### Finding the thickness of a film with (11-20) faces that gives MgS2 (R-3m) the wanted mean nearest-neighbour distance

In this exercise, the thickness of a film with (11-20) faces is varied until the mean nearest-neighbour distance of MgS2 (R-3m) lies within 0.0010 Å of 2.2238 Å. The mean nearest-neighbour distance is calculated with PBEsol in VASP 6.6.1. You may choose from 3.9, 5.9, 7.9 and 9.8 Å, and no other settings are possible.

A first calculation at 9.8 Å yields 2.2292 Å. Since the starting setting was an extreme one and its result came out too high, the search can only move in one direction. Trying 5.9 Å gives 2.2234 Å. With this, the result is within the tolerance and we stop after two runs.